Among 14 crystals of space group I-42d, we seek one with a formation energy of −2.862 eV/atom to within 0.010 eV/atom, calculating the formation energy with PBEsol in the unnamed code for one candidate at a time. Earlier calculations provide the mean nearest-neighbour distance for every candidate, as summarised in the following table.

| candidate | mean nearest-neighbour distance (Å) |
|---|---|
| Sn3Pb | 3.0293 |
| SiSn3 | 2.8211 |
| CuSiP2 | 2.2419 |
| ZnSnSb2 | 2.6748 |
| SiSnP2 | 2.3928 |
| SiO2 | 1.6195 |
| ZnSiSb2 | 2.5945 |
| Sn3Bi | 3.0493 |
| InSn3 | 3.0093 |
| ZnSiP2 | 2.2775 |
| Sn3Sb | 3.0346 |
| ZnSiAs2 | 2.3837 |
| GeSn3 | 2.8713 |
| ZnSnP2 | 2.4000 |

Previous results for crystals of space group I-42d reveal a positive correlation: those with a larger mean nearest-neighbour distance mostly exhibit a higher formation energy. This informs the order of evaluation. For the first candidate, SiSn3, the calculated formation energy is 0.113 eV/atom. The result is above the target, so SiO2, with a smaller mean nearest-neighbour distance of 1.6195 Å, is calculated next and gives −2.855 eV/atom. The result agrees with −2.862 eV/atom within the tolerance, so this crystal is the one sought.